## Pressure needed for the target minimum direct gap of WMoO6 (P4/mmm)

At which pressure does the minimum direct gap of WMoO6 (P4/mmm) come to 0.72 eV, within 0.01 eV? We answer this with LAK calculations in VASP. The structures used here had been relaxed with PBEsol. At present, runs can be done only at 0, 5, 10 and 15 GPa.

We start at 15 GPa and obtain 0.79 eV.

Since the first run, at an extreme setting, came out too high, settings on only one side are left. Next: 5 GPa, giving 0.72 eV. This is close enough to the target, and the search ends after two runs.